Selecting from crystals of space group P-3m1 by minimum direct gap

Using SCAN in GPAW, we calculate the minimum direct gap of one candidate after another from 10 crystals of space group P-3m1 until one comes within 0.080 eV of 2.085 eV. The crystal structures had been relaxed beforehand with another method, PBEsol.

The candidates, with their known mean atomic mass, are listed in the following table.

| candidate | mean atomic mass (u) |
|---|---|
| Y2InN3 | 55.78 |
| ScInAg2O4 | 54.94 |
| GaInCu2O4 | 46.95 |
| CaCd2As2 | 82.95 |
| Li2CuCl3 | 30.63 |
| Sc2InN3 | 41.13 |
| MgPb2SeS2 | 96.97 |
| ScAlCu2O4 | 32.88 |
| Cs2PdC2 | 79.25 |
| La2O3 | 65.16 |

For crystals of space group P-3m1, previous results indicate that the minimum direct gap is mostly smaller where the mean atomic mass is higher. The search makes use of this when choosing the next crystal.

We start with Sc2InN3. Its minimum direct gap is 2.564 eV.

The result is above the target. We therefore move to a higher mean atomic mass and take ScInAg2O4 (54.94 u), which gives 2.060 eV.

This meets the target: ScInAg2O4 gives 2.060 eV, found after two runs.